Target: a minimum direct gap of 0.61 eV, within 0.03 eV, among 8 crystals of space group P3m1. Calculations run one candidate at a time, with LDA in Elk 10.4.9. These calculations use structures previously relaxed with rev-vdW-DF2. Candidates with their known mean atomic mass:

```
candidate,mean atomic mass (u)
MgPbSe2,97.4
Mo2SeS3,61.2
Zr2SeS3,59.6
Ge2BiSbTe5,123.8
W2Mo2TeSe7,103.3
WMoSe2S2,83.6
Ag2PbPI,116.2
Ag2PbSbI,134.3
```

Among crystals of space group P3m1, a higher mean atomic mass has mostly gone with a smaller minimum direct gap in earlier results, so that guides which candidate to try.

The first candidate is Ag2PbSbI. Its minimum direct gap comes out as 0.53 eV.

To raise the result, the next crystal has a lower mean atomic mass: Ge2BiSbTe5, at 123.8 u. Its calculation gives 0.40 eV.

Against the rule of thumb, Ge2BiSbTe5 moved the result away from the target. So the mean atomic mass is not the only factor. Searching on. Since the value is too low, W2Mo2TeSe7 is tried next for its lower mean atomic mass of 103.3 u. It gives 0.90 eV.

A straight line through the last two results puts the target at a mean atomic mass of about 115.2 u. Of those left, Ag2PbPI comes nearest (116.2 u) and gives 0.60 eV.

Found after four runs: this crystal is within the tolerance of the target value.